Using PET-OMAD-S in UPET 0.3.1, candidates among 10 crystals that contain silicon are calculated one by one until one has an elastic constant C12 within 6.0 GPa of 113.5 GPa. Given data: the formation energy of every candidate, taken from earlier calculations.

| candidate | structure | formation energy (eV/atom) |
|---|---|---|
| Si3Ge3N8 | R3 | -0.6492 |
| SiPb2C | P-4m2 | 1.1010 |
| Pd2Si | P6_3/mmc | -0.6053 |
| Si5SnN8 | I-4 | -0.8833 |
| V6SiAs | Pm-3 | -0.5148 |
| Si5Ge3Sn2 | R3m | 0.0980 |
| NbMoSi | P-62m | -0.6009 |
| Si2GeSn | P-4m2 | 0.1033 |
| Si5Sn2 | R3m | 0.1422 |
| Si14GeSn | P-42m | 0.0363 |

To choose the next candidate, use the trend seen earlier for crystals that contain silicon: those with a higher formation energy mostly have a lower elastic constant C12. Starting with Si2GeSn, the result is 28.2 GPa. The result lies below the target, so V6SiAs, whose formation energy is lower at -0.5148 eV/atom, is tried. It gives 116.0 GPa. That matches the target of 113.5 GPa, and the search stops after two runs.